Finding a crystal with a chosen formation energy among crystals of space group I-42m

Among 10 crystals of space group I-42m, we look for a formation energy of -0.296 eV/atom. Anything within 0.060 eV/atom will do. The formation energy comes from r2SCAN calculations in VASP, done for one candidate after another.

From earlier calculations, we have the following values of mean nearest-neighbour distance.

```json
[
  {"candidate": "Cu3BiS4", "mean nearest-neighbour distance (Å)": 2.3210},
  {"candidate": "Mg2AlCuSe4", "mean nearest-neighbour distance (Å)": 2.4482},
  {"candidate": "Cu2HgSbS4", "mean nearest-neighbour distance (Å)": 2.3666},
  {"candidate": "Rb3TaO8", "mean nearest-neighbour distance (Å)": 1.8779},
  {"candidate": "ZnCu2GeTe4", "mean nearest-neighbour distance (Å)": 2.5796},
  {"candidate": "Zn2AgBO4", "mean nearest-neighbour distance (Å)": 1.7215},
  {"candidate": "Cs3TaO8", "mean nearest-neighbour distance (Å)": 1.9181},
  {"candidate": "KLaSn2O6", "mean nearest-neighbour distance (Å)": 2.1672},
  {"candidate": "In2CdGeAs4", "mean nearest-neighbour distance (Å)": 2.5228},
  {"candidate": "K3TaO8", "mean nearest-neighbour distance (Å)": 1.8470}
]
```

In earlier results for crystals of space group I-42m, mean nearest-neighbour distance and formation energy mostly rise together. So we pick candidates by their mean nearest-neighbour distance. We start with Cu2HgSbS4. The result is -0.222 eV/atom. Since the value exceeds the target, the next candidate should have a smaller mean nearest-neighbour distance. This is Cu3BiS4, at 2.3210 Å, which yields -0.300 eV/atom. We have found the crystal we were looking for. The search is over.